Which of 8 zinc-doped crystals that contain selenium reaches a maximum gap near the Fermi level of 2.346 eV, to within 0.080 eV? Candidates are calculated in turn with r2SCAN in VASP. For each candidate, the change in volume per atom is known from earlier calculations and appears in the following table.

| candidate | crystal structure | defect | change in volume (%) |
|---|---|---|---|
| InTlSe2 | I4/mcm | Zn-doped, cell of 32 atoms | −3.021 |
| Cd6SeS5 | Cm | Zn-doped, cell of 36 atoms | −1.369 |
| VCu3Se4 | P-43m | Zn-doped, cell of 32 atoms | 1.435 |
| LiGaSe2 | I-42d | Zn-doped, cell of 32 atoms | 1.039 |
| AlGaAg2Se4 | I-4 | Zn-doped, cell of 32 atoms | −0.121 |
| Ga2BiSe4 | P4/nnc | Zn-doped, cell of 28 atoms | −1.241 |
| InCuSe2 | I-42d | Zn-doped, cell of 32 atoms | −1.750 |
| RbLiSe | P4/nmm | Zn-doped, cell of 24 atoms | 1.857 |

Earlier results for zinc-doped crystals that contain selenium show that those with a larger change in volume per atom mostly have a larger maximum gap near the Fermi level, and this guides the choice of candidates. Zn-doped InTlSe2 comes first and gives 0.969 eV. The next candidate, Zn-doped Ga2BiSe4, has a larger change in volume per atom of −1.241 %, chosen because the last result was too low. Its result is 2.081 eV. A value that is too low calls for a larger change in volume per atom, so Zn-doped AlGaAg2Se4, whose change in volume per atom is −0.121 %, is calculated next, giving 1.218 eV. Contrary to the rule of thumb, Zn-doped AlGaAg2Se4 takes the value further from the target, which shows that the change in volume per atom alone does not decide it. The search goes on. A value that is too low calls for a larger change in volume per atom, so Zn-doped RbLiSe, whose change in volume per atom is 1.857 %, is calculated next, giving 2.327 eV. This is the crystal that matches 2.346 eV, found after four runs.